Using VASP and r2SCAN, we sought the biaxial strain in the (001) plane at which the Fermi velocity of AlCuAgPt (Pmmm) comes to 7.82 ×10⁵ m/s, with a tolerance of 0.01 ×10⁵ m/s. Runs are available only at -1.6, -0.8, 0, +0.8 and +1.6 %.

A first calculation at -1.6 % yields 7.96 ×10⁵ m/s.

Since the first run was already at an end of the range and came out too high, all remaining settings lie on one side. -0.8 % is next and gives 7.90 ×10⁵ m/s.

A linear estimate from the last two runs puts the target at about +0.27 %, so we run the closest setting, 0 %, and get 7.82 ×10⁵ m/s.

That matches 7.82 ×10⁵ m/s within tolerance, so the search stops here, after three runs.

The table lists every run above in order.

```
strain (%)  mean Fermi velocity (×10⁵ m/s)
-1.6                                  7.96
-0.8                                  7.90
0                                     7.82
```